### Biaxial strain in the (100) plane as a control on the density of Pd2SiGe (P2_1)

Which biaxial strain in the (100) plane gives Pd2SiGe (P2_1) a density of 8.473 g/cm³, within 0.020 g/cm³, is the question here, and calculations with PBEsol in VASP 6.6.1 settle it. Runs are available at -1.5, 0, +1.5 and +3 % and at no other settings.

At -1.5 %, the first calculation yields 8.819 g/cm³.

The value so far is too high. Since stretching a crystal usually lowers its density, the search moves to +1.5 %, which gives 8.607 g/cm³.

A straight line through the last two runs reaches the target at about +3.4 %. The nearest available setting is +3 %, and it gives 8.484 g/cm³.

The value now falls within the tolerance, which ends the search after three runs.

The following table collects each run in turn, from first to last.

```json
[
  {"strain (%)": -1.5, "density (g/cm³)": 8.819},
  {"strain (%)": 1.5, "density (g/cm³)": 8.607},
  {"strain (%)": 3, "density (g/cm³)": 8.484}
]
```